At which biaxial strain in the (0001) plane would the mean nearest-neighbour distance of CdGeO3 (R-3c) come to 1.985 Å, within 0.002 Å? We answered this with MACE-MPA-0 runs in MACE 0.3.16. The search was limited to the settings for which runs were possible, namely -2, -1, 0, +1 and +2 %.

The search began at 0 %, with a result of 1.996 Å. The value was too high. Since stretching a crystal usually moves its atoms apart, the next run used -2 %, which gave 1.973 Å. Following a straight line through the previous two runs to about -1.0 %, we ran at the nearest setting, -1 %, and obtained 1.984 Å. The value was within the tolerance, which ended the search.